Find the share of Ti replaced by Ge for which the refractive index of TiO2 (Fd-3m) is 1.712, to within 0.010. The refractive index comes from PBEsol calculations in VASP 6.6.1. The available settings are 0, 25, 50, 75 and 100 %. There are no runs at any other setting.

The first calculation, at 0 %, yields 1.796. We started at one end of the settings and landed too high. So the search continues on the only side left, with 50 %, giving 1.626. On a straight line through the last two results, the target sits at about 25 %. At 25 %, the nearest setting, we get 1.712. That meets the target of 1.712 within the tolerance, which ends the search.